Using PBEsol in the unnamed code, we search for the biaxial strain in the (10-10) plane at which the strain normal to the plane of ZnTe (wurtzite) equals -0.77 % within 0.20 %. The settings you can choose from are -2.4, -1.2, +1.2 and +2.4 %, and nothing in between can be run.

Our first run is at +2.4 %. The result is -1.73 %.
We move to +1.2 %, since the value so far is too low and a crystal that is stretched in a plane usually gets thinner across it. This run gives -0.90 %.
That is close enough to the target of -0.77 %, and we stop after two runs.